Finding the biaxial strain in the (10-10) plane at which Si (P6_3/mmc) reaches a target in-plane stress

At which biaxial strain in the (10-10) plane does the in-plane stress of Si (P6_3/mmc) reach -2.15 GPa, within 0.20 GPa? We answer this with PBE calculations in GPAW. The choice is limited to -1, -0.5, +0.5 and +1 %. A run at a setting in between is not possible.

At +0.5 %, the first run gives 1.02 GPa. From physics we know that more stretching needs more tensile stress. The current value is too high, so we move to -1 %. The result is -2.14 GPa. The result lies within the tolerance of the target value. We stop.